The target is a mean nearest-neighbour distance of 2.68 Å, within 0.02 Å. The candidates are 10 crystals of space group R3m. Each run uses MACE-MPA-0 in MACE 0.3.16 on one candidate. Each candidate appears below with its known mean atomic mass.

| candidate | mean atomic mass (u) |
|---|---|
| ZrRuSnPbO6 | 61.4 |
| NbCrSiC | 46.2 |
| Si2Sn3 | 82.5 |
| GaIn4As2P3 | 77.2 |
| Ga5As2P2N | 57.4 |
| Al2In3As2P3 | 64.1 |
| AlGaIn2As3P | 72.8 |
| SiSn3 | 96.1 |
| GaAlSb2 | 85.1 |
| SrZrPI | 84.2 |

Among crystals of space group R3m, a higher mean atomic mass mostly goes with a larger mean nearest-neighbour distance. The search uses this to pick candidates. The first candidate is ZrRuSnPbO6. Its mean nearest-neighbour distance comes out as 2.11 Å. The value is below the target. The next candidate should have a higher mean atomic mass. GaAlSb2 has 85.1 u, and it gives 2.69 Å. This is within the tolerance. This crystal is the one sought.